At which biaxial strain in the (0001) plane does the mean nearest-neighbour distance of Mg3CdTeS3 (P3m1) reach 2.4920 Å, within 0.0010 Å? We answer this with PET-MAD-S 1.6+D3(BJ) calculations in UPET 0.3.1. The calculations can be run at -1, 0, +1 and +2 % and at no other settings.

We start at -1 % and obtain 2.4846 Å. So far the result is too low. It is known that stretching a crystal usually moves its atoms apart, so 0 % is the next setting to try. It gives 2.4920 Å. This meets the target of 2.4920 Å within tolerance, and the search ends after two runs in total.